## Ga2O3 (R-3c): solving for the biaxial strain in the (0001) plane that yields a given in-plane stress

At what biaxial strain in the (0001) plane does Ga2O3 (R-3c) reach an in-plane stress of −5.8 GPa, to within 0.9 GPa? To find out, we run PET-OMat-S calculations in UPET at several settings. Only the following settings are available for runs: -2, -1, +1 and +2 %.

The first run, at −1 %, gives −4.3 GPa.

So far the value is too high, and more stretching needs more tensile stress. That points to −2 % as the next setting, and it gives −8.6 GPa. The search ends without a match. The target −5.8 GPa lies between the results for −2 % and −1 %, which are neighbouring settings, but neither result is within the tolerance. The closest is −1 %, with −4.3 GPa. A straight line between the two results reaches the target at about −1.3 %.